**Finding the biaxial strain in the (001) plane that gives Pt3IrSi4 (Pm) a chosen volume per atom**

For Pt3IrSi4 (Pm), I searched for the biaxial strain in the (001) plane that gives a volume per atom of 14.67 Å³ within 0.02 Å³, using calculations with MACE-MPA-0 in MACE 0.3.16. The settings available to me were -2.25, -1.5, -0.75 and 0 %, and no others.

My first run, at 0 %, gave 15.02 Å³.

The value so far was too high. Since stretching a crystal usually gives it more volume, I moved to −0.75 %, which gave 14.91 Å³.

A linear estimate from the last two runs put the target at about −2.39 %. I could not use that value exactly, so I ran −2.25 % instead and obtained 14.68 Å³.

Because this result is within the tolerance of the target, I did not need any further runs.